The question here is which of 12 crystals that contain nitrogen has a mean nearest-neighbour distance of 2.197 Å, to within 0.020 Å. I calculated the mean nearest-neighbour distance of the candidates one after another with SevenNet-0, using SevenNet.

The mean atomic mass of each candidate is already known and is listed in the table below.

| candidate | structure | mean atomic mass (u) |
|---|---|---|
| GdN | rock salt | 85.63 |
| GaInN2 | Pm | 53.14 |
| Ta2CN | P-6m2 | 96.98 |
| CaCN2 | R-3m | 20.03 |
| Ti2N | CdI2 type | 36.58 |
| AlIn2AsN2 | P3m1 | 59.93 |
| YAl2InN4 | C2/m | 39.21 |
| HfGe5N8 | F-43m | 46.69 |
| NbN | NiAs type | 53.46 |
| Nb4CN3 | Cmmm | 53.21 |
| YN | rock salt | 51.46 |
| Zr3Ti2NbN6 | C2/m | 45.53 |

Earlier results for crystals that contain nitrogen show that those with a higher mean atomic mass mostly have a larger mean nearest-neighbour distance. I used this trend to guide the choice of candidates. I began with YAl2InN4 and found a mean nearest-neighbour distance of 2.128 Å. This is too low, so I turned to a crystal with a higher mean atomic mass: Zr3Ti2NbN6, whose mean atomic mass is 45.53 u. It gave 2.186 Å. The crystal thus meets the criterion, and the search was complete after two runs.